The formation energy of Zn4SeS3 (Amm2) versus the share of Zn replaced by Cd, and where it meets the target

At what share of Zn replaced by Cd does Zn4SeS3 (Amm2) get a formation energy of -0.64 eV/atom, within 0.01 eV/atom? Calculations with MACE-MPA-0 in MACE answer that. As for the grid, it covers 0, 25, 50, 75 and 100 % and nothing in between, since no other settings could be run.

The first run, at 75 %, gives -0.67 eV/atom.

The result falls short, but one point can't tell which way to move. At 100 %, the second run gives -0.64 eV/atom.

That matches -0.64 eV/atom within tolerance, so the search is done.